We want to know the biaxial strain in the (001) plane at which Y2BiO2 (I4/mmm) has a volume per atom of 19.814 Å³, to within 0.030 Å³. The runs below were done with PET-OMAD-S in UPET 0.3.1. Results can be looked up for the settings -0.75, 0, +0.75 and +1.5 %, but not for any intermediate setting.

The search begins with a run at 0 %. The result is 19.631 Å³. We know that stretching a crystal usually gives it more volume. With the value too low, the next run uses +0.75 % and gives 19.821 Å³. That is close enough to the target of 19.814 Å³, and the search ends after two runs. Between the runs, the value should pass exactly 19.814 Å³ at about +0.722 %, judging by interpolation.